Using PBEsol in VASP, we calculate the band gap of 11 crystals that contain oxygen one after the other until one of them comes within 0.1 eV of 3.2 eV.

The candidates and their formation energy, as known from earlier calculations, are these:

| candidate | structure | formation energy (eV/atom) |
|---|---|---|
| KLaZr2O6 | Pmm2 | -3.306 |
| Mn3PO7 | R3m | -1.800 |
| ZnCdGeO4 | Pmc2_1 | -1.469 |
| ZrGeO4 | P4/nbm | -2.659 |
| HfSiO4 | Pmmm | -2.956 |
| SiGeSn2O8 | Pmmn | -1.954 |
| YTaSiGeO8 | I-4 | -2.784 |
| ScAsO4 | Cmmm | -2.243 |
| BPSO3 | P1 | -1.806 |
| LaScO3 | cubic perovskite | -3.442 |
| CrWMoTeO12 | P4 | -1.601 |

In crystals that contain oxygen, as earlier results show, the band gap mostly decreases as the formation energy becomes higher. This served as our guide in the search.

Our first candidate, ScAsO4, gives a band gap of 0.8 eV. The result is below the target. We therefore pick KLaZr2O6, whose formation energy is lower at -3.306 eV/atom, and obtain 3.2 eV. This crystal is the one the search was after. Finding it took two runs in total.